In this section I try to find which of 13 crystals of space group C2/m that contain tungsten has a Young's modulus of 298.1 GPa to within 8.0 GPa, calculating the Young's modulus of one candidate after another with PET-OMat-S in UPET 0.3.1. From earlier calculations, the formation energy is available for every candidate, as shown in the following table.

```
candidate	formation energy (eV/atom)
TiIn6W	0.2572
HfTi5W2C8	-0.6800
TaW2Si6	-0.3542
FeWB8	-0.0881
NbW2Si6	-0.3727
TaW4	-0.0637
Hf2TaW2C5	-0.4853
Ti4CrWN6	-1.2487
W3Mo2Si10	-0.3944
WMo7N8	-0.4489
NbWMo2	-0.0559
Ni2Pt2W	-0.2368
VW2Si6	-0.3684
```

Since earlier results for crystals of space group C2/m that contain tungsten show that a higher formation energy generally comes with a lower Young's modulus, this was used as a guide in the search. The first calculation was done for TaW2Si6, and the result is 361.6 GPa. The result is too high, which points to a higher formation energy. The next candidate is therefore FeWB8, with a formation energy of -0.0881 eV/atom, and it gives 458.8 GPa. The value for FeWB8 moved away from the target instead of toward it, so the formation energy is not the whole story, and further candidates were tried. Since the result is too high, I chose a crystal with a higher formation energy next, namely TiIn6W (0.2572 eV/atom), and it gives 84.8 GPa. A straight line through the last two results puts the target at a formation energy of about 0.0603 eV/atom. Of the remaining candidates, NbWMo2 comes closest with -0.0559 eV/atom, and it gives 256.3 GPa. The last two results give a straight line that reaches the target at a formation energy of roughly -0.1322 eV/atom, and TaW4, whose formation energy of -0.0637 eV/atom is nearest among those left, gives 299.2 GPa. This is close enough to the target of 298.1 GPa, so this crystal is the one that was sought, found after five runs.